Calculations with FLEUR at the PBEsol level are used to find the pressure at which Al2CoCu (P4/mmm) has a Fermi velocity of 4.624 ×10⁵ m/s ± 0.010 ×10⁵ m/s. No runs are provided outside the set 0, 2.5, 5, 7.5 and 10 GPa.

At 0 GPa, the first calculation yields 4.413 ×10⁵ m/s. Result of the first run, at an extreme setting: too low. Settings on one side are therefore excluded, and 2.5 GPa is run next. It gives 4.467 ×10⁵ m/s. The last two runs, joined by a straight line, give an estimate of 9.8 GPa. At 10 GPa, the nearest setting available, the result is 4.625 ×10⁵ m/s. This is within the tolerance, and the search ends.

All runs, in chronological order:

| pressure (GPa) | mean Fermi velocity (×10⁵ m/s) |
|---|---|
| 0 | 4.413 |
| 2.5 | 4.467 |
| 10 | 4.625 |